At which biaxial strain in the (100) plane would the mean nearest-neighbour distance of SrFeCO2 (P4/mmm) come to 2.076 Å, within 0.002 Å? We answered this with PBEsol runs in GPAW 26.7.0. The search was limited to the settings for which runs were possible, namely -2.4, -1.2, 0, +1.2 and +2.4 %.

The search began at -2.4 %, with a result of 2.027 Å. So far the value had been too low. As stretching a crystal usually moves its atoms apart, the search continued at -1.2 %, where the result was 2.043 Å.

A linear estimate from the last two runs put the target near +1.3 %, so we ran at +1.2 %, the closest setting available. It gave 2.069 Å. From a straight line through the last two points, the target lay at about +1.8 %. The run at +2.4 %, the nearest setting, gave 2.077 Å. It was within the tolerance, so the search stopped there.